For CoPdSO (R3m), the strain along [0001] under uniaxial stress that gives a mean nearest-neighbour distance of 2.0719 Å, within 0.0020 Å, is sought with PET-OMat-S calculations in UPET. Runs can be made at -2.4, -1.2, 0, +1.2 and +2.4 % and at no other settings.

The search starts at 0 % and gets 2.0566 Å. Because stretching a crystal usually moves its atoms apart, a value that is too low points to +1.2 %. That setting gives 2.0648 Å. On a straight line through the last two points, the target lies at about +2.2 %. A run at the nearest setting, +2.4 %, gives 2.0722 Å. This is within tolerance of the target, 2.0719 Å, and the search ends after three runs.